We now ask which of 10 crystals of space group Amm2 has a minimum direct gap of 2.779 eV, within 0.070 eV, calculating the minimum direct gap for one candidate at a time with HSE06 in Quantum ESPRESSO 7.5. Before these calculations were made, the crystal structures had been relaxed with a different method, PBEsol.

For each candidate the mean atomic mass is already known, as the following table shows.

```
candidate   mean atomic mass (u)
BaTiO3                      46.6
NaNbO3                      32.8
SrTiO3                      36.7
Ba2ScNbO6                   50.9
RbNbO3                      45.3
LiNbO3                      29.6
KNbO3                       36.0
Cs2PdBr3Cl                  92.5
Ba2ZrTiO6                   51.0
K2PdBr3Cl                   65.7
```

For crystals of space group Amm2, earlier results suggest that the mean atomic mass and the minimum direct gap tend to move in opposite directions: a higher mean atomic mass mostly comes with a smaller minimum direct gap. This helps us choose among the candidates. Our first choice is LiNbO3, for which we obtain 4.760 eV. This is too high, so a crystal with a higher mean atomic mass is chosen next: Cs2PdBr3Cl, with a mean atomic mass of 92.5 u. It gives 2.847 eV. This crystal thus meets the target of 2.779 eV within the tolerance, and the search is complete after two runs.